This exercise looks for a density of states near the Fermi level of 0.45 states/eV per atom, within 0.01 states/eV per atom, among 9 crystals of space group P-3m1 that contain tin. Candidates are run one after the other with r2SCAN+rVV10 in VASP.

For guidance we use the mean atomic mass, which is known for all candidates:

| candidate | mean atomic mass (u) |
|---|---|
| NbSnSe2S2 | 72.3 |
| TiSnTe4 | 112.8 |
| WSnSe2S2 | 87.4 |
| SnTeSe | 108.4 |
| GeSnC | 67.8 |
| TaSnSe4 | 102.6 |
| SiSn | 73.4 |
| TaSnSe2S2 | 87.0 |
| PtSn2 | 144.2 |

Among crystals of space group P-3m1 that contain tin, a higher mean atomic mass has mostly gone with a higher density of states near the Fermi level in earlier results. The search uses this to choose candidates.

First we calculate SiSn: the density of states near the Fermi level is 0.23 states/eV per atom. The result falls short of the target. We pick a crystal with a higher mean atomic mass, SnTeSe at 108.4 u, and obtain 0.43 states/eV per atom. The last two results, joined by a straight line, point to a mean atomic mass near 111.9 u. Running TiSnTe4, whose mean atomic mass of 112.8 u is the nearest among those left, gives 0.38 states/eV per atom. Against expectation, TiSnTe4 moved the result away from the target. The mean atomic mass alone does not decide, and the search continues. We need a higher value and therefore a higher mean atomic mass. The next candidate, PtSn2 (144.2 u), yields 0.45 states/eV per atom. With this result the target of 0.45 states/eV per atom is met, and the search among the crystals is complete.